The question is at which biaxial strain in the (0001) plane the mean nearest-neighbour distance of CdHgTeS (P3m1) reaches 2.6350 Å, to within 0.0010 Å. Calculations with VASP at the r2SCAN level are used to answer it. Calculations are, however, available only at -0.8, 0, +0.8 and +1.6 %, so the answer must be drawn from these settings alone.

A first calculation at 0 % produces 2.6292 Å.

+0.8 % is the setting taken next. The reasoning is straightforward: the value is at present too low, and stretching a crystal usually moves its atoms apart. At +0.8 % the calculation gives 2.6356 Å.

With the target met to within the tolerance, nothing further is required.

An interpolation between the calculated points puts the exact value of 2.6350 Å at roughly +0.725 %.